Target: formation energy of -1.9213 eV/atom, tolerance 0.1000 eV/atom. Candidates: 10 crystals that contain hafnium. Method: PBEsol. Program: Quantum ESPRESSO 7.5. Calculations are made one candidate at a time.

For guidance, the previously known mean atomic mass of each candidate is listed.

```
candidate           mean atomic mass (u)
Mg2HfGeO6 (Cm)                     39.57
Hf3Pt (P6_3/mmc)                  182.64
Sr3ZrHf2O9 (P-3m1)                 57.00
Hf2VN3 (P2/m)                      74.99
BaLa2HfO6 (P2_1/c)                 68.96
Zr2Hf2TiN5 (Immm)                  65.73
HfTiC2 (P6_3mc)                    62.59
ZrHfZn2O6 (Fm-3m)                  49.65
Hf4TiCrC2N4 (Amm2)                 74.49
Sr3ZrHfO7 (I4mm)                   53.71
```

Among crystals that contain hafnium, a higher mean atomic mass has mostly gone with a higher formation energy in earlier results. The next candidate is chosen on this basis.

1. The search begins with Hf2VN3, which gives -1.6585 eV/atom.
2. The value is too high. Zr2Hf2TiN5, with its lower mean atomic mass of 65.73 u, is calculated next and yields -1.9334 eV/atom.

With -1.9334 eV/atom, Zr2Hf2TiN5 fulfils the condition, and the search ends after two runs.